To find the share of Ni replaced by Cu that brings the shear modulus of Ni (fcc) to 92 GPa within 2 GPa, runs with PBEsol in VASP 6.6.1 are made at several settings. Runs could be performed at 0, 25, 50, 75 and 100 % and at no other settings.

The search begins at 75 %, which gives 60 GPa.

With the result too low and no direction yet known, a second run is made at 25 %, giving 91 GPa.

The result falls within the tolerance, which concluded the search.